### Search among crystals that contain gallium for a prescribed shear modulus

The search covers 17 crystals that contain gallium, with the aim of finding a shear modulus of 15.3 GPa (tolerance 2.0 GPa). Candidates were calculated one after another with SevenNet-l3i5 in SevenNet.

Values of the volume per atom from earlier calculations are collected below for all candidates.

<table>
<tr><th>candidate</th><th>volume per atom (Å³)</th></tr>
<tr><td>GaAlAs2 (P4/mmm)</td><td>19.00</td></tr>
<tr><td>Al3Ga2InP6 (Cm)</td><td>21.65</td></tr>
<tr><td>Al2GaInTe3Se (Immm)</td><td>25.70</td></tr>
<tr><td>GaCuHg2S4 (Aem2)</td><td>22.75</td></tr>
<tr><td>Ga2InAs2N (P3m1)</td><td>21.08</td></tr>
<tr><td>Zn3Al2GaIn3O12 (Cm)</td><td>11.81</td></tr>
<tr><td>YGaTl (P-62m)</td><td>24.14</td></tr>
<tr><td>Ga3In2Sb5 (R3m)</td><td>32.66</td></tr>
<tr><td>GaAlAs2 (P-4m2)</td><td>23.80</td></tr>
<tr><td>Sc3GaN4 (P-43m)</td><td>13.96</td></tr>
<tr><td>LuGa3O6 (R3)</td><td>10.91</td></tr>
<tr><td>Ga5BiSb4 (R3m)</td><td>30.35</td></tr>
<tr><td>AlGa6As4P3 (R3m)</td><td>22.43</td></tr>
<tr><td>Al3Ga2N5 (R3m)</td><td>11.06</td></tr>
<tr><td>GaInBiAs (P3m1)</td><td>31.96</td></tr>
<tr><td>Ga4SbAsP2 (I-4)</td><td>23.49</td></tr>
<tr><td>Al3Ga2In2P7 (I-4m2)</td><td>22.37</td></tr>
</table>

Among crystals that contain gallium, a larger volume per atom has mostly gone with a lower shear modulus in earlier results, and the selection was made accordingly. First, GaInBiAs was calculated. The result is 12.0 GPa. The value lies below the target. Al2GaInTe3Se, whose volume per atom is smaller at 25.70 Å³, was calculated next and gives 25.5 GPa. A straight line through the last two points reaches the target at a volume per atom of about 30.43 Å³. Among the candidates not yet calculated, Ga5BiSb4 (30.35 Å³) is closest and yields 15.9 GPa. With this result within the tolerance, the search is complete. It required three runs.